Tuning the transverse strain of FeNi (P4/mmm) by strain along [001] under uniaxial stress

Target: transverse strain of −0.33 % for FeNi (P4/mmm), within 0.05 %. Setting to vary: strain along [001] under uniaxial stress. Calculations with PBE in the unnamed code. We can compute at -1.5, -0.75, +0.75 and +1.5 % and at no other settings.

Run 1, at +1.5 %, gives −0.48 %. So far the value is too low. We know that a crystal that is stretched in one direction usually shrinks across it. That points to +0.75 %, which gives −0.24 %. None of the settings gives a result within the tolerance. The target, −0.33 %, lies between the results of the neighbours +0.75 % and +1.5 %. +0.75 % is nearest, with −0.24 %. A straight line between them gives about +1.03 % at the target.